Target: density of MoSi2 (I4/mmm) equal to 6.596 g/cm³, within 0.008 g/cm³. The pressure needed is found from LDA calculations in ABINIT. No settings other than 0, 1.5, 3, 4.5 and 6 GPa can be run.

The search begins at 0 GPa, which gives 6.453 g/cm³. Because pressure raises the density, and the value obtained so far is too low, the search was moved to 1.5 GPa. This run gave 6.495 g/cm³. The linear estimate is about 5.1 GPa. Nearest setting: 4.5 GPa. Result: 6.578 g/cm³. Since the last step fell short, the setting is moved on to 6 GPa, which gives 6.618 g/cm³. The results for the neighbouring settings 4.5 GPa and 6 GPa enclose the target of 6.596 g/cm³, but neither lies within the tolerance, so no suitable setting was found. The nearer of the two is 4.5 GPa, which gave 6.578 g/cm³. Interpolating linearly, the target is reached at about 5.2 GPa.